The biaxial strain in the (001) plane required for the density of RuSe4 (C2/m) to reach 6.29 g/cm³, within a tolerance of 0.02 g/cm³, is located by a series of r2SCAN+rVV10 runs in VASP. Calculations were restricted to -1.5, 0, +1.5 and +3 %.

The first run, at 0 %, gives 6.52 g/cm³.

Because stretching a crystal usually lowers its density and the current value was too high, +3 % was chosen for the next run, giving 6.28 g/cm³. The tolerance is therefore satisfied, and the search was completed after two runs.